To find the thickness of a film with (10-11) faces at which the mean nearest-neighbour distance of LiNbO3 (R-3) comes to 1.9143 Å within 0.0030 Å, we ran PBE calculations in VASP. The possible settings were 4.3, 8.7, 13 and 17.3 Å, and runs were restricted to these.

The first run, at 4.3 Å, gave 1.8648 Å. After the first run at the end of the range gave too low a value, the only settings left were on one side of it. We ran 13 Å next. The result was 1.9042 Å. The change was in the right direction and not large enough, so the next run went further, to 17.3 Å, giving 1.9162 Å. The value was within the tolerance, so we stopped after three runs.